A target effective electron mass among crystals that contain mercury

We're looking through 12 crystals that contain mercury for an effective electron mass of 0.052 mₑ, with a tolerance of 0.010 mₑ. The effective electron mass of each candidate is calculated with PBE in VASP as we go.

Here is the band gap for every candidate, taken from earlier calculations:

```
candidate	structure	band gap (eV)
MgCd2HgTe4	Amm2	0.3
Hg2Pb2Te3Se	Cm	0.6
Zn6HgTe7	R3m	0.4
MgCd2HgS4	Amm2	0.8
Mg3ZnHg2Se6	P3m1	0.4
Be3HgTe2S2	R3m	0.9
Zn4HgS5	R3m	0.8
ZnHg2Se3	C2	1.0
ZnIn4HgO8	F-43m	0.5
Zn3CdHg2S6	Cm	0.6
SrHgPCl	Pmm2	0.4
CaLa4HgSe8	I-4	0.4
```

So for crystals that contain mercury, earlier results say the band gap and the effective electron mass mostly rise together. A larger band gap tends to mean a larger effective electron mass, and we pick on that basis.

The first candidate is ZnIn4HgO8, and it gives 0.109 mₑ.

The value is too high. A crystal with a smaller band gap is taken next, Zn6HgTe7 (0.4 eV), and gives 0.051 mₑ.

So the search is over, since this crystal is the one being looked for.